This section follows a search through 12 crystals of space group P3m1 for a minimum optical phonon frequency of 93 cm⁻¹, with a tolerance of 3 cm⁻¹, where each candidate was calculated in turn with AM05 in SIESTA 5.4.2.

The following table gathers the mean nearest-neighbour distance of the candidates, taken from earlier calculations.

| candidate | mean nearest-neighbour distance (Å) |
|---|---|
| Pb2TeSe | 3.0253 |
| GaBN2 | 1.6587 |
| Li3LaAsP | 2.6582 |
| CuAgCl2 | 2.3760 |
| MgCd3Te2Se2 | 2.7085 |
| GaBSbAs | 2.2723 |
| WMoN2 | 1.9842 |
| In3SbP2 | 2.6070 |
| ZnCdO2 | 2.0221 |
| MgSiSb2 | 2.6259 |
| AlGaInSb3 | 2.6962 |
| Hg2TeSe | 2.7388 |

Since earlier results for crystals of space group P3m1 mostly pair a larger mean nearest-neighbour distance with a lower minimum optical phonon frequency, candidates were chosen with this in mind. The search begins with MgSiSb2, which gives a minimum optical phonon frequency of 32 cm⁻¹. To raise the value, the search moves to a smaller mean nearest-neighbour distance and takes CuAgCl2 (2.3760 Å), which gives 22 cm⁻¹. Contrary to the rule of thumb, CuAgCl2 takes the value further from the target, which shows that the mean nearest-neighbour distance does not decide everything, and the search continues. Since the result lies below the target, the next candidate has a smaller mean nearest-neighbour distance. It is WMoN2, at 1.9842 Å, and it gives 91 cm⁻¹. This is the crystal the search was looking for, so no further candidates were examined.